## Searching crystals that contain magnesium for a chosen band gap

We look for a crystal among 14 crystals that contain magnesium whose band gap is 0.801 eV, within 0.100 eV. The band gap is calculated with r2SCAN+D3(BJ)-ATM, using the unnamed plane-wave code, for one candidate after the other. Note the two steps: the structures were relaxed with r2SCAN, and the properties were calculated afterwards with a different method.

The table below lists the mean atomic mass of each candidate, which is already known.

| candidate | mean atomic mass (u) |
|---|---|
| Mg4Se3S5 (P1) | 41.20 |
| MgSc2N (P6_3/mmc) | 32.06 |
| Mg2SiSnN4 (P2_1) | 31.43 |
| Mg2GeSnO6 (C2/m) | 33.59 |
| MgZn4O5 (I4/mmm) | 36.58 |
| Mg2SeS (I-42d) | 39.91 |
| MgCd5SeS5 (P31m) | 68.80 |
| MgZnO2 (Pmc2_1) | 30.42 |
| Mg2SiGeN4 (P2_1) | 25.67 |
| Mg2SiGeO6 (C2/m) | 24.53 |
| MgHfIn2O6 (P-3m1) | 52.84 |
| Mg2TiGeO6 (C2/m) | 26.51 |
| MgZnSeS (Cc) | 50.18 |
| Mg4Si2GeSnN8 (P1) | 28.55 |

Earlier results for crystals that contain magnesium show that those with a higher mean atomic mass mostly have a smaller band gap. We use this to guide the choice of the next candidate.

1. The search starts with Mg2TiGeO6, which gives 2.683 eV.
2. That is too high. Moving to a higher mean atomic mass, we take Mg4Se3S5, whose mean atomic mass is 41.20 u. Its result is 0.763 eV.

The result for Mg4Se3S5 is 0.763 eV, which meets the target. This ends the search.